# Target density of MoS2 (2H-MoS2 type) reached through the pressure

The pressure at which the density of MoS2 (2H-MoS2 type) reaches 7.07 g/cm³, within 0.20 g/cm³, is sought by calculations with PBE+D3(BJ) in the unnamed code. Calculations are available for -2, -1, 0, 3, 7, 15, 30, 50, 75 and 100 GPa only.

At 0 GPa, the first run yields 5.12 g/cm³. It is known that pressure raises the density. As the current value is too low, 7 GPa is run next and gives 5.62 g/cm³. From the last two runs, a straight line suggests about 27.3 GPa. The closest setting available is 30 GPa, which yields 6.51 g/cm³. A linear estimate from the last two runs places the target at about 44.5 GPa, so the nearest available setting, 50 GPa, is used. It gives 7.10 g/cm³. The target of 7.07 g/cm³ is met within the tolerance, and the search is stopped.